Density of Ca4SbBr2N (I-4m2) as a function of pressure

For Ca4SbBr2N (I-4m2), the pressure is varied until the calculated density equals 3.91 g/cm³ within 0.02 g/cm³. All runs use revPBE+D3(BJ) in CP2K 2026.2. Calculations are available only at the following settings: 0, 1, 2, 3 and 4 GPa.

At 0 GPa, the initial run gives 3.67 g/cm³. The value so far is too low. Since pressure raises the density, the next run uses 1 GPa, which gives 3.76 g/cm³. Using a linear estimate from the last two runs, the target lies at about 2.7 GPa. The nearest available setting, 3 GPa, gives 3.91 g/cm³. This satisfies the tolerance, and the search is concluded.

The following table records all runs described above, in chronological order.

```
pressure (GPa)  density (g/cm³)
0                          3.67
1                          3.76
3                          3.91
```